The target is a volume per atom of 15.63 Å³ for Pd3Sn (Pmmn), within 0.03 Å³. The setting to vary is the biaxial strain in the (100) plane. Each run uses PBEsol in VASP. We can run the calculation at -0.8, 0, +0.8 and +1.6 % only.

At -0.8 %, the first run gives 15.55 Å³.

The result is too low. Recall that stretching a crystal usually gives it more volume. We therefore try +0.8 % and get 15.81 Å³.

Draw a straight line through the last two results. It meets the target near -0.31 %. So the next run is at 0 %, which gives 15.68 Å³.

No available setting hits 15.63 Å³. It lies between the results for -0.8 % and 0 %, and both are outside the tolerance. The best is 0 %, with 15.68 Å³. A straight line between the two results gives about -0.31 %.